## Pressure required for a target lattice parameter a in TaCo2Ir (P4/mmm)

Target: a lattice parameter a of 3.67 Å for TaCo2Ir (P4/mmm), within 0.01 Å. Variable: pressure. Method: PBEsol in GPAW. Runs are available only at 0, 5, 10 and 15 GPa.

First run, at 10 GPa: 3.69 Å. The value is too high. Since pressure usually shortens the lattice parameters, the next setting is 15 GPa, which gives 3.67 Å. The result lies within tolerance. Total: two runs.